For Hf2Ag (I4/mmm), we searched for the biaxial strain in the (001) plane yielding a volume per atom of 20.001 Å³ within 0.040 Å³, with each run calculated at the AM05 level in SIESTA 5.4.2. Runs can be carried out only at -1.5, 0, +1.5 and +3 %, with no intermediate settings.

Starting at -1.5 %, we obtain 19.715 Å³. It is known that stretching a crystal usually gives it more volume. As the value reached so far is too low, the search moves to the side this points to, where +1.5 % gives 20.118 Å³.

A straight line through the last two runs reaches the target at about +0.6 %. The nearest available setting is 0 %, which gives 19.920 Å³. Neither 0 % nor +1.5 %, which are adjacent among the available settings, brings the result within the tolerance, even though the target of 20.001 Å³ lies between their results. The closest is 0 %, with 19.920 Å³. On a straight line between the two results, the target would be reached at about +0.6 %.